To find which of 9 crystals that contain bismuth reaches a bulk modulus of 88.5 GPa within 2.0 GPa, the candidates are calculated one after another with VASP at the PBEsol level. As a starting point, the volume per atom of every candidate is available from earlier calculations, and these values are given in the following table.

| candidate | structure | volume per atom (Å³) |
|---|---|---|
| LiCu4BiO4 | C2 | 13.206 |
| InBi | R-3m | 28.457 |
| CsMo2BiO8 | P-3m1 | 21.785 |
| LiBiO3 | R-3c | 11.993 |
| AlIn3Bi4 | P3m1 | 36.369 |
| AlInBi2 | P-4m2 | 34.862 |
| CaMg2BiP | P3m1 | 25.110 |
| Li12BiSb3 | Pm-3m | 17.390 |
| Al3BiAs2 | Imm2 | 25.571 |

For crystals that contain bismuth, earlier results show that the volume per atom and the bulk modulus mostly move in opposite directions, with a larger volume per atom usually coinciding with a lower bulk modulus, and the search made use of this.

The first calculation, for Li12BiSb3, returns 32.7 GPa. As the result falls short of the target, the search turns to a crystal with a smaller volume per atom, namely LiBiO3 (11.993 Å³), and obtains 115.8 GPa. A straight line through the last two points indicates a volume per atom of about 13.766 Å³, and LiCu4BiO4, whose volume per atom of 13.206 Å³ is the nearest among the rest, returns 64.1 GPa. In this case the search was unsuccessful. Its guiding rule and the data gathered indicate that the wanted crystal would have a volume per atom between 11.993 Å³ and 13.206 Å³. Because no untested candidate lies within that interval, the search stopped at this point, with LiCu4BiO4's value of 64.1 GPa as the nearest result.